I am searching 11 crystals that contain germanium for a band gap of 2.881 eV, within 0.090 eV, calculating one candidate at a time with WC in GPAW. The structures are not relaxed at this level. I took them from an r2SCAN relaxation done beforehand. The mean atomic mass is already known for every candidate and is listed below.

```
candidate          mean atomic mass (u)
K6Au2Si5Ge3 (Pm)                  61.68
GeS (rock salt)                   52.34
GeC (rock salt)                   42.32
CsGeI2Br (P4/mmm)                107.85
Co3PtSi2Ge2 (Pm)                  71.66
Si5Ge (P2_1/m)                    35.51
GePbP2 (I-42d)                    85.44
Ga4GeSb2Te (Cm)                   90.33
YNbSiGeO8 (I-4m2)                 34.21
SiGe (Cm)                         50.36
SiGe5N8 (I-4)                     35.95
```

Previous results for crystals that contain germanium link a higher mean atomic mass with a smaller band gap in most cases, and I choose the next candidate with that in mind.

The first candidate is K6Au2Si5Ge3, and its band gap comes out as 0.794 eV.

That is too low, so next is a crystal with a lower mean atomic mass: YNbSiGeO8, at 34.21 u. It gives 2.828 eV.

That matches 2.881 eV within tolerance, so I have my crystal.